The task was to set the pressure so that Sc (hcp) had a lattice parameter a of 3.29 Å, within 0.01 Å. Calculations with PBE in ABINIT answered it. The answer had to come from runs at 0, 1.5, 3 and 6 GPa. Those were the only settings allowed.

The first run was at 0 GPa. It gave 3.32 Å. Pressure usually shortens the lattice parameters. The value so far was too high, so this fixed the side to search. We ran 3 GPa and obtained 3.27 Å. The linear estimate from the last two runs was about 1.8 GPa. The nearest setting we could use was 1.5 GPa. There the value was 3.29 Å. That fell within the tolerance. No further run was needed.